## Screening crystals of two elements for a chosen bulk modulus

Target: a bulk modulus of 72.16 GPa (tolerance 5.00 GPa) among 12 crystals of two elements. I run AFQMC in the unnamed code on one candidate after another.

For each candidate the volume per atom is already known from earlier calculations, as follows.

| candidate | volume per atom (Å³) |
|---|---|
| SnC (zinc blende) | 15.89 |
| K2O (antifluorite) | 21.62 |
| MgSe (zinc blende) | 26.05 |
| MgO (CsCl type) | 9.06 |
| CdF2 (fluorite) | 12.95 |
| MgS (rock salt) | 17.44 |
| SrF2 (fluorite) | 16.16 |
| Li2O (antifluorite) | 8.04 |
| BAs (zinc blende) | 13.63 |
| CdSe (zinc blende) | 28.09 |
| PbF2 (fluorite) | 17.06 |
| Be2C (antifluorite) | 6.76 |

My choice follows earlier results for crystals of two elements, in which a larger volume per atom mostly came with a lower bulk modulus. First candidate: CdSe. Its bulk modulus comes out as 57.91 GPa. Since the value is too low, I pick MgSe, whose volume per atom is smaller at 26.05 Å³. Result: 52.58 GPa. For MgSe the value went the wrong way despite its volume per atom, so the rule of thumb does not hold every time. The search continues. Since the value is too low, I pick K2O, whose volume per atom is smaller at 21.62 Å³. Result: 31.77 GPa. K2O does not follow the guide: its result is further off. So volume per atom is not the only thing that matters, and I continue. Since the value is too low, I pick SrF2, whose volume per atom is smaller at 16.16 Å³. Result: 72.21 GPa. This is the crystal I was looking for, and the search ends after four runs.